Control of the biaxial strain in the (001) plane to set the volume per atom of W3MoS8 (Imm2)

The target is a volume per atom of 16.694 Å³ ± 0.050 Å³ for W3MoS8 (Imm2). The biaxial strain in the (001) plane is varied and each setting is evaluated with GFN1-xTB in tblite 0.8.0. Calculations are available only at the following settings: -1.6, -0.8, 0, +0.8 and +1.6 %.

At 0 %, the initial calculation yields 17.157 Å³. The current value is too high. Since stretching a crystal usually gives it more volume, the next run uses −1.6 % and gives 16.691 Å³. Result: −1.6 %, giving 16.691 Å³ (target 16.694 Å³). Total: two runs.